Calculations with GPAW at the HSE06@PBE level are applied to 15 crystals that contain sulfur, one at a time, to find a crystal whose minimum direct gap is 3.452 eV within 0.100 eV. The geometries entering these calculations stem from an earlier relaxation with PBEsol. For all candidates the mean atomic mass is available in advance, as the following table shows.

<table>
<tr><th>candidate</th><th>structure</th><th>mean atomic mass (u)</th></tr>
<tr><td>Si2Se3S</td><td>C2</td><td>54.19</td></tr>
<tr><td>SiS2</td><td>Cc</td><td>30.74</td></tr>
<tr><td>NaBiSeS</td><td>R3m</td><td>85.75</td></tr>
<tr><td>NbAgSO2</td><td>Ima2</td><td>52.97</td></tr>
<tr><td>Li3PS4</td><td>I-42m</td><td>22.50</td></tr>
<tr><td>RuSbS</td><td>P2_1/c</td><td>84.96</td></tr>
<tr><td>Cd3TeSeS</td><td>Cm</td><td>95.98</td></tr>
<tr><td>Pb3Se2S</td><td>P-3m1</td><td>135.27</td></tr>
<tr><td>GePbSeS3</td><td>P1</td><td>75.83</td></tr>
<tr><td>K3SbS3</td><td>R3c</td><td>47.89</td></tr>
<tr><td>YNbSN2</td><td>P-6m2</td><td>48.38</td></tr>
<tr><td>Li6HS2Cl</td><td>C2</td><td>14.22</td></tr>
<tr><td>Ta2S5</td><td>Pmmn</td><td>74.60</td></tr>
<tr><td>Ba3SeS2</td><td>P-6m2</td><td>92.51</td></tr>
<tr><td>LiGaS2</td><td>Pna2_1</td><td>35.20</td></tr>
</table>

Earlier results for crystals that contain sulfur point to a common trend: where the mean atomic mass is higher, the minimum direct gap is mostly smaller. This relation guided the choice of candidates.

The first candidate is SiS2, whose minimum direct gap comes out as 3.851 eV. The value lies above the target, which points to a candidate whose mean atomic mass is higher. For LiGaS2, with 35.20 u, the result is 4.075 eV. The result for LiGaS2 has moved away from the target, contrary to the rule of thumb, so the mean atomic mass is evidently not all that matters. As the result exceeds the target, the search turns to a crystal with a higher mean atomic mass, namely NbAgSO2 (52.97 u), and obtains 2.376 eV. A straight line through the last two points indicates a mean atomic mass of about 41.72 u, and K3SbS3, whose mean atomic mass of 47.89 u is the nearest among the rest, returns 3.496 eV. As this result meets the target within the tolerance, this crystal is the one being looked for, and the search was complete after four runs.